At which biaxial strain in the (001) plane does the minimum direct gap of ZrI4 (P-43m) come to 4.566 eV, within 0.005 eV? This is determined with PBE0@PBE in GPAW 26.7.0. The structures had been relaxed with rev-vdW-DF2 before these calculations. Computations were restricted to -2, -1, 0, +1 and +2 %.

A first run at +2 % gives 4.661 eV. With the first run at an end of the range and its value too high, the remaining candidates all lie on one side. +1 % comes next and yields 4.657 eV. The last step went the right way but not far enough, so the next run is at 0 %, further on. It gives 4.652 eV. The step was in the right direction but too short. Going further, to −1 %, gives 4.625 eV. From a straight line through the last two results, the target lies at about −3.2 %. We run at −2 %, the nearest setting available, and obtain 4.566 eV. This meets the target within tolerance, which ends the search.

All runs described above are listed below in the order in which they were performed.

| strain (%) | minimum direct gap (eV) |
|---|---|
| 2 | 4.661 |
| 1 | 4.657 |
| 0 | 4.652 |
| −1 | 4.625 |
| −2 | 4.566 |